Screening crystals of two elements by isotopically pure lattice thermal conductivity at 300 K

Calculations with PET-OMAD-S+D3(BJ) in UPET are used to find which of 16 crystals of two elements reaches an isotopically pure lattice thermal conductivity at 300 K of 410.26 W/(m K), within 20.00 W/(m K). We go through the candidates one by one.

The mean atomic mass of every candidate is known beforehand and is shown below.

\begin{tabular}{lrr}
\hline
candidate & structure & mean atomic mass (u) \\
\hline
NaCl & rock salt & 29.22 \\
K2Se & antifluorite & 52.39 \\
MgSe & rock salt & 51.64 \\
AlSb & zinc blende & 74.37 \\
MgO & rock salt & 20.15 \\
InSb & zinc blende & 118.29 \\
CdTe & zinc blende & 120.00 \\
ZnO & zinc blende & 40.69 \\
HfO2 & Pca2\_1 & 70.16 \\
ZnO & wurtzite & 40.69 \\
SrS & rock salt & 59.84 \\
ZnS & zinc blende & 48.72 \\
CdF2 & fluorite & 50.14 \\
Al2O3 & R-3c & 20.39 \\
SiC & P6\_3mc & 20.05 \\
BeO & wurtzite & 12.51 \\
\hline
\end{tabular}

Among crystals of two elements, a higher mean atomic mass has mostly gone with a lower isotopically pure lattice thermal conductivity at 300 K in earlier results. This helps us decide which candidate to try.

The search opens with InSb, whose isotopically pure lattice thermal conductivity at 300 K turns out to be 13.80 W/(m K).

The value is below the target. We therefore choose NaCl, which has a lower mean atomic mass of 29.22 u, and obtain 7.41 W/(m K).

The rule of thumb fails for NaCl. Its result lies further from the target, so the mean atomic mass does not tell the whole story. We go on. We are below the target, so the next crystal should have a lower mean atomic mass. BeO fits, with 12.51 u, and gives 396.84 W/(m K).

This crystal meets the target of 410.26 W/(m K). The search took three runs.